In this exercise we search among 12 films that contain lead for one whose ionisation energy is 5.93 eV within 0.07 eV. Each candidate is calculated in turn with PBEsol in VASP. We start from what earlier calculations have already established, namely the band gap of each candidate, given in the table that follows.

| candidate | crystal structure | film | band gap (eV) |
|---|---|---|---|
| Pb3C3S2O7(010) | – | 8 Å, S at the surface | 2.2 |
| Cd2Pb3Te5(100) | C2/m | 19.2 Å | 0.4 |
| PbTe(001) | rock salt | 16.1 Å | 0.8 |
| SnPb4Te5(11-20) | R-3m | 4.5 Å | 0.9 |
| PbHBrO(100) | Pnma | 3.6 Å | 2.6 |
| Pb2Bi2Te5(010) | Cm | 6.3 Å | 1.1 |
| SnPbTeS(11-20) | R3m | 8.6 Å | 0.8 |
| PbSnS2(110) | P4/mmm | 11.7 Å | 0.9 |
| PbF2(001) | P4_12_12 | 8.0 Å | 4.4 |
| Pb2SeS(110) | P4mm | 18.4 Å | 0.8 |
| Pb5Se2S3(11-20) | R-3m | 8.5 Å | 1.2 |
| SnPb2S3(001) | Immm | 12.4 Å | 0.6 |

Earlier results give a useful hint here. For films that contain lead, a larger band gap mostly goes together with a higher ionisation energy, so we can use the band gap of each candidate to guide the choice.

First we calculate Pb5Se2S3(11-20) and obtain an ionisation energy of 4.65 eV. That falls short, so we pick a candidate with a larger band gap, namely Pb3C3S2O7(010) (2.2 eV), which yields 5.63 eV. If the last two results are joined by a straight line, the target falls at a band gap of about 2.5 eV. The remaining candidate closest to this is PbHBrO(100), with 2.6 eV, and we find 5.94 eV. We have therefore found the crystal we were looking for, after three runs in total.